We have 11 crystals that contain cobalt. We want one with a longitudinal speed of sound of 4.8 km/s, give or take 0.1 km/s. Each candidate is calculated separately with MACE-MPA-0 in MACE.

We already know the volume per atom for every candidate from earlier calculations. Here they are.

| candidate | volume per atom (Å³) |
|---|---|
| Co9Cu (Amm2) | 11.0 |
| CoNi3B2 (C2) | 8.8 |
| Co3Cu (Pmmm) | 11.2 |
| La2CoO4 (I4/mmm) | 13.8 |
| Mn2CoNiP2 (Pmn2_1) | 11.3 |
| CoPtW6 (P4/mmm) | 15.1 |
| Co3NiSi2 (Pm) | 10.7 |
| Ta3CoPd2Ge3 (Amm2) | 15.3 |
| TiCoPtRu (Pmmm) | 13.8 |
| CoNiB2 (P2_1/m) | 7.9 |
| Hf2CoPd3Si4 (C222) | 15.0 |

Here is a useful pattern from earlier results. Among crystals that contain cobalt, the longitudinal speed of sound is mostly lower when the volume per atom is larger. This guides the search.

First we calculate CoNi3B2. The result is 6.9 km/s.

This result is too high. So we pick a crystal with a larger volume per atom. We choose Hf2CoPd3Si4, whose volume per atom is 15.0 Å³. It gives 5.3 km/s.

The result is above what we want. We turn to Ta3CoPd2Ge3, which has a larger volume per atom of 15.3 Å³. Its calculation gives 4.8 km/s.

This is the crystal we were looking for. The search stops here.